# Screening crystals that contain sodium for a target effective electron mass

The aim is to find which of 11 crystals that contain sodium has an effective electron mass of 0.71 mₑ, within 0.02 mₑ. The effective electron mass is calculated for one candidate at a time with r2SCAN in GPAW 26.7.0. The table lists the band gap of each candidate, taken from earlier calculations.

\begin{tabular}{lrr}
\hline
candidate & structure & band gap (eV) \\
\hline
Cs5NaSe3 & P-62m & 1.6 \\
Na2TaNbO6 & Fm-3m & 2.4 \\
NaMgF3 & cubic perovskite & 7.1 \\
Na2PdC2 & P-3m1 & 1.0 \\
CsNaBeF4 & P6\_3 & 7.1 \\
Cs2NaAlF6 & Fm-3m & 8.0 \\
NaAgCl2 & P4/mmm & 1.9 \\
NaLuCo4O8 & F-43m & 1.8 \\
CsNaI2 & P-3m1 & 4.2 \\
Na2HgS2 & I4/mmm & 2.0 \\
CsNa2As & Heusler & 1.2 \\
\hline
\end{tabular}

Earlier results for crystals that contain sodium show that those with a larger band gap mostly have a larger effective electron mass. This guides the choice of the next candidate.

For the first candidate, NaLuCo4O8, the effective electron mass comes out as 0.94 mₑ. The result is too high, so the next candidate has a smaller band gap: Na2PdC2, at 1.0 eV. It gives 0.23 mₑ. Fitting a straight line to the last two points gives a target band gap near 1.5 eV. Cs5NaSe3, with 1.6 eV, is the nearest candidate left and gives 0.35 mₑ. No remaining candidate has a band gap between 1.6 eV and 1.8 eV, which is where the results and the search rule place the wanted crystal. The search therefore ends without a match after three runs. Of the crystals computed, NaLuCo4O8 came closest, with 0.94 mₑ.